Mean nearest-neighbour distance of LaAlO3 (cubic perovskite) as a function of strain along [001] under uniaxial stress

The workflow varies the strain along [001] under uniaxial stress for LaAlO3 (cubic perovskite). It stops when the calculated mean nearest-neighbour distance is within 0.0010 Å of 2.0343 Å. All runs use PBE+D3 in SIESTA 5.4.2. Only the settings -3, -2, -1 and 0 % are available for runs.

A first calculation is made at 0 %. It returns 2.0564 Å.

The current value is too high. It is known that stretching a crystal usually moves its atoms apart. The search therefore moves to -2 %, which gives 2.0414 Å.

The last two results define a straight line. This line meets the target at about -2.9 %. The next run uses the nearest setting, -3 %, and gives 2.0341 Å.

The result matches the target of 2.0343 Å within the tolerance. No further runs are needed.